Here's the question. At what biaxial strain in the (0001) plane does the Fermi velocity of NaMoSO (R3m) reach 4.560 ×10⁵ m/s, within 0.009 ×10⁵ m/s? We answer it with r2SCAN+D3(BJ)-ATM calculations in the unnamed code. We can't pick any setting we like. We can run at -1, 0, +1 and +2 %, and only there.

We start at 0 %. That gives 4.722 ×10⁵ m/s. We're above the target. Which way to move? One run can't say. So we try +2 %, and get 4.558 ×10⁵ m/s. Close enough to 4.560 ×10⁵ m/s. We can stop.